We look for the strain along [110] under uniaxial stress that brings the maximum zone-centre phonon frequency without LO shift of LiSbO2 (P4mm) to 518.0 cm⁻¹, with a tolerance of 2.0 cm⁻¹. Each run uses rev-vdW-DF2 in VASP 6.6.1. Only the settings -1.6, -0.8, 0, +0.8 and +1.6 % are available for runs.

You start at 0 % and obtain 525.0 cm⁻¹. The value is above the target. A single run gives no direction, so you try -0.8 % next and get 534.8 cm⁻¹.

The last two runs, joined by a straight line, suggest about +0.57 %. The closest available choice is +0.8 %, and it yields 518.4 cm⁻¹. This lies within the tolerance, so the search stops.